The lattice parameter a of TaW3C2 (P6_3/mmc) depends on the pressure. Runs with CHGNet 0.3.0 in the chgnet package are used to find where it comes to 3.013 Å, within 0.003 Å. Runs can only be done at 0, 4, 8 and 12 GPa. Nothing in between is available.

The search begins at 4 GPa, with a result of 3.048 Å. We know that pressure usually shortens the lattice parameters. With the value so far too high, the next setting to try is 8 GPa. It gives 3.022 Å. Right direction, but too short a step. The run at 12 GPa, further on, yields 3.006 Å. The target lies between the results for 8 GPa and 12 GPa, two neighbouring settings, but neither result is within the tolerance. The closest is 12 GPa, with 3.006 Å. A straight line between the two results reaches 3.013 Å at about 10.2 GPa.